Which of 8 films with (11-20) faces has an ionisation energy of 6.08 eV, within 0.07 eV? The ionisation energy is calculated with PBEsol in GPAW, one candidate at a time.

In the following table, the band gap known from earlier calculations is shown for each candidate.

| candidate | crystal structure | film | band gap (eV) |
|---|---|---|---|
| Li2BrCl(11-20) | P3m1 | 4.0 Å | 5.506 |
| ZnCdSeS(11-20) | P3m1 | 8.1 Å | 1.961 |
| InAgSeS(11-20) | R3m | 3.8 Å | 2.535 |
| MgSiN2(11-20) | P3m1 | 9.3 Å | 1.758 |
| SrClF(11-20) | P6_3/mmc | 8.2 Å | 5.298 |
| InSb(11-20) | wurtzite | 6.9 Å | 0.654 |
| Al2GaSb3(11-20) | P3m1 | 4.4 Å | 1.281 |
| CdTe(11-20) | wurtzite | 11.5 Å | 1.507 |

The choice is guided by earlier results for films with (11-20) faces, in which the ionisation energy is mostly higher where the band gap is larger. The search is begun with Li2BrCl(11-20), for which 7.47 eV is obtained. Too high a value calls for a smaller band gap, and InAgSeS(11-20), with 2.535 eV, is calculated next, yielding 6.11 eV. This is the crystal that was sought, and the search ends after two runs.